## Picking one of the crystals of two elements by its longitudinal speed of sound

The goal is a longitudinal speed of sound of 4.91 km/s, within 0.06 km/s. The candidates are 11 crystals of two elements. We calculate them one after the other with PET-OMAD-S, using UPET.

The mean atomic mass of each candidate is already known. It is listed below.

```
candidate             mean atomic mass (u)
TaMo (P4/nmm)                       138.45
LuAl2 (cubic Laves)                  76.31
Al2Au (antifluorite)                 83.64
AlPt (P2_13)                        111.03
Ge11C3 (Cm)                          59.64
RuTe2 (Pa-3)                        118.76
TaZn3 (Cu3Au type)                   94.27
CaSi2 (CdI2 type)                    32.08
LiIr (WC type)                       99.58
CoB (Pnma)                           34.87
Mg3As2 (C2/m)                        44.55
```

Among crystals of two elements, the longitudinal speed of sound is mostly lower where the mean atomic mass is higher. This is known from earlier results. We choose candidates with it in mind. Candidate 1 is Ge11C3. We get a longitudinal speed of sound of 5.50 km/s. Too high. We move to a higher mean atomic mass and choose Al2Au, whose mean atomic mass is 83.64 u. The result is 4.41 km/s. The linear estimate for the mean atomic mass is about 72.63 u. No crystal left matches it exactly. LuAl2 comes closest with 76.31 u and gives 4.91 km/s. This matches the target of 4.91 km/s. The search ends here.